Our task is to find the share of Zn replaced by Mg at which ZnSe (wurtzite) has a transverse speed of sound of 2.142 km/s, within 0.020 km/s. Calculations with PET-OMAD-S, run in UPET 0.3.1, will answer it. We can carry out runs at 0, 25, 50, 75 and 100 % and at no other settings.

Our first calculation is made at 75 %. It gives 2.004 km/s. Too low, then. One point says nothing about direction, so we add a run at 100 % and obtain 1.855 km/s. A straight line through the last two runs reaches the target at about 52 %. The nearest setting available is 50 %, which gives 2.084 km/s. Since we are closer but not yet there, the next run goes further, to 0 %. It gives 2.328 km/s. The target lies between the results at 0 % and 50 %, so we try 25 %, which lies between them. It gives 2.151 km/s. This result lies within the tolerance, which completes the search. Interpolation between the runs places exactly 2.142 km/s at about 28.4 %.